This search looks for the share of Ta replaced by Bi that brings the lattice parameter c of Ta2O5 (Cmmm) to 3.861 Å, to within 0.002 Å, using PBEsol calculations in the unnamed plane-wave code. Runs are available only at the following settings: 0, 8.33, 12.5 and 25 %.

Starting at 12.5 %, the run returns 3.875 Å. The value is above the target, and the direction is not yet known. A second run is made at 25 %, giving 3.893 Å. A straight line through the last two runs reaches the target at about 2.8 %. The nearest available setting is 0 %, which gives 3.860 Å. This value is close enough to the target, and the search stops here.